For Ta3AlCo8 (R3m), we look for the pressure that gives a lattice parameter c of 22.76 Å within 0.02 Å, using PBE calculations in GPAW 26.7.0. We restrict the calculations to the settings 0, 5, 10 and 15 GPa, since the setup admits no others.

The first run, at 10 GPa, gives 22.89 Å. The current value is too high. Since pressure usually shortens the lattice parameters, the search moves to 15 GPa, which gives 22.75 Å. This lies within the tolerance, and the search ends after two runs.